Search over biaxial strain in the (111) plane for a target in-plane stress in AlNi (CsCl type)

The question for this part of the work was at what biaxial strain in the (111) plane the in-plane stress of AlNi (CsCl type) comes to −4.812 GPa, within 0.700 GPa. We answered it with PBEsol calculations in Quantum ESPRESSO 7.5. Our runs are restricted to -1.5, -0.75, +0.75 and +1.5 %, which means any answer must come from among these points.

We began at −1.5 % and obtained −6.310 GPa. Since more stretching needs more tensile stress, and the value found so far was too low, the search shifted to +0.75 %, where the result was 2.598 GPa.

Since the results at −1.5 % and +0.75 % bracket the target, the next run was placed at −0.75 %, in between, and gave −2.961 GPa. The search ended without a setting that meets the tolerance. The target of −4.812 GPa lies between the results for the neighbouring settings −1.5 % and −0.75 %, but neither comes close enough, and the nearer of the two is −1.5 % with −6.310 GPa. A straight line between the two results reaches the target at about −1.16 %.